Searching over the biaxial strain in the (0001) plane for a wanted mean nearest-neighbour distance in NbWTe2Se2 (P3m1)

The question is at what biaxial strain in the (0001) plane the mean nearest-neighbour distance of NbWTe2Se2 (P3m1) equals 2.6502 Å, give or take 0.0005 Å. Each run is an r2SCAN+rVV10 calculation in VASP. The available settings are -0.5, 0, +0.5 and +1 %, and no others.

The first run, at +0.5 %, gives 2.6536 Å. We are too high at the moment. Since stretching a crystal usually moves its atoms apart, 0 % is the sensible next step. It comes out at 2.6501 Å. Good enough. The search is finished.